Matching a wanted formation energy within crystals of space group R-3m

Among 12 crystals of space group R-3m, one with a formation energy of 0.76 eV/atom, within 0.07 eV/atom, is sought. Calculations use PBEsol in VASP, for one candidate at a time.

The known mean atomic mass of the candidates is as follows.

```
candidate,mean atomic mass (u)
Cs2NaCoF6,46.17
NiIrW4,164.38
NbWC2,75.19
SrAg4P2,83.01
Hf2Ti2CrC5,56.48
LiSbSe2,71.66
Li3Ga2,32.05
In2PCl,74.02
SnP3,52.91
Hf3Cr2N5,70.95
RbKMn2O3,40.35
CoAu,127.95
```

Among crystals of space group R-3m, earlier results link a higher mean atomic mass to a higher formation energy in most cases. This guides the search. First comes RbKMn2O3. Its result is -1.17 eV/atom. Too low. The next candidate should have a higher mean atomic mass. CoAu, at 127.95 u, gives 0.33 eV/atom. From the last two results, a linear estimate gives a mean atomic mass of about 153.06 u. Among the remaining crystals, NiIrW4 is nearest, at 164.38 u. The calculation gives 0.75 eV/atom. This is the crystal that was sought.